Matching a wanted longitudinal speed of sound across crystals of space group P4/mmm

Which of 11 crystals of space group P4/mmm has a longitudinal speed of sound of 2.9 km/s within 0.2 km/s? Longitudinal speed of sound is calculated one candidate at a time with PBEsol in VASP 6.6.1. Known mean nearest-neighbour distances of the candidates, taken from earlier calculations, are listed below.

| candidate | mean nearest-neighbour distance (Å) |
|---|---|
| K2ICl | 3.35 |
| NiPt2Ru | 2.67 |
| SrCuO2 | 2.11 |
| AuSn | 3.02 |
| LiPb | 3.04 |
| Sr2InSbO6 | 2.15 |
| Sr2TiNbO6 | 2.12 |
| SrCaSn2O6 | 2.19 |
| NbCo2Pt | 2.61 |
| ZrNbC2 | 2.27 |
| ZrTiC2 | 2.25 |

Earlier results for crystals of space group P4/mmm show that a larger mean nearest-neighbour distance mostly goes with a lower longitudinal speed of sound. This guides the choice of candidates.

1. For Sr2TiNbO6, the first candidate, longitudinal speed of sound is 7.7 km/s.
2. Above the target, so a larger mean nearest-neighbour distance is tried next. LiPb, at 3.04 Å, gives 2.6 km/s.
3. Linear estimate for mean nearest-neighbour distance: about 2.99 Å. Next AuSn, the nearest remaining at 3.02 Å: 2.8 km/s.

Match found after three runs: this crystal meets 2.9 km/s within tolerance.